### Tuning the transverse speed of sound of VW2Si6 (C2/m) by varying the share of Si replaced by Ge

Using MACE with MACE-MPA-0, we search for the share of Si replaced by Ge at which the transverse speed of sound of VW2Si6 (C2/m) equals 3.587 km/s within 0.030 km/s. Calculations can only be run at the following settings: 33.3, 50, 83.3 and 100 %.

The first run, at 100 %, gives 3.430 km/s.

At the extreme setting the value is too low. With no setting further out to try, the search has to continue on the opposite side, and 83.3 % is the next candidate. Its result is 3.574 km/s.

The target of 3.587 km/s is met within the tolerance, and the search ends here.